We look for the biaxial strain in the (001) plane at which TaNb3As2P2 (Cm) has a mean nearest-neighbour distance of 2.5274 Å. A deviation of up to 0.0009 Å is accepted. The calculations use PBEsol in GPAW 26.7.0. Runs can be carried out at -1, -0.5, 0, +0.5 and +1 % and at no other settings.

We begin with a run at +0.5 %. This gives 2.5400 Å. At this point the value is too high. The relevant fact is that stretching a crystal usually moves its atoms apart. This points to −0.5 % as the next setting. The run gives 2.5322 Å. A linear estimate from the last two runs puts the target near −1.12 %. The closest setting that can be used is −1 %. The run there gives 2.5270 Å. This is within the tolerance of the target. The search stops here.